We look for the biaxial strain in the (0001) plane at which the volume per atom of La2HfPbO6 (R-3) reaches 16.2 Å³ within 0.1 Å³, and answer this with PBE calculations in VASP 6.6.1. Calculations are possible at -1.5, 0, +1.5 and +3 % and at no intermediate or further settings.

The search begins at 0 %, where the result is 16.6 Å³. The value so far is too high. Since stretching a crystal usually gives it more volume, the next run moves to -1.5 %, which gives 16.2 Å³. The value falls within the tolerance, and the search concludes here.